### Finding the strain along [110] under uniaxial stress that gives Y2InPdSn4 (P4/mmm) a chosen volume per atom

At what strain along [110] under uniaxial stress does the volume per atom of Y2InPdSn4 (P4/mmm) reach 22.782 Å³, to within 0.020 Å³? We answer this with calculations using PBEsol in VASP 6.6.1. The runs are restricted to -3, -1.5, 0, +1.5 and +3 %, and no other settings can be used.

At 0 %, the first calculation gives 22.895 Å³. The value so far is too high. Since stretching a crystal usually gives it more volume, the next setting should be -3 %, which gives 22.664 Å³. A linear estimate from the last two runs puts the target at about -1.5 %. The nearest setting we can use is -1.5 %, giving 22.786 Å³. The target of 22.782 Å³ is met within the tolerance, and the search ends here.